## Search over biaxial strain in the (110) plane for a wanted maximum zone-centre phonon frequency without LO shift of GaInAsP (P-4m2)

Calculations with GFN1-xTB in tblite 0.8.0 were used to find the biaxial strain in the (110) plane at which GaInAsP (P-4m2) has a maximum zone-centre phonon frequency without LO shift of 368.2 cm⁻¹, within 0.7 cm⁻¹. The settings at which runs are possible are limited to -3.6, -2.4, -1.2 and 0 %.

A first run was made at 0 % and gave 358.0 cm⁻¹. Since the first run already used an extreme setting and its value came out too low, the search could only continue in one direction. The next run was made at -1.2 %, which gave 363.5 cm⁻¹. By a linear estimate through the last two runs, about -2.2 % would be needed. At -2.4 %, the nearest setting available, 368.2 cm⁻¹ was obtained. The target of 368.2 cm⁻¹ is met within the tolerance, so no further runs were needed.